Adjusting thickness of a film with (001) faces to reach a set density of states near the Fermi level for RuO2 (rutile)

The thickness of a film with (001) faces is sought at which RuO2 (rutile) has a density of states near the Fermi level of 0.458 states/eV per atom (tolerance 0.010 states/eV per atom). Runs are done with PBE in Quantum ESPRESSO. The available settings are limited to 4.7, 6.2, 7.8 and 9.4 Å, and no runs are possible in between.

The first run, at 7.8 Å, gives 0.516 states/eV per atom. Since the value is too high and one run does not show the trend, the next run is at 4.7 Å. Result: 0.726 states/eV per atom.

Moving the other way, to 9.4 Å, gives 0.464 states/eV per atom. This is within tolerance of the target, and the search ends.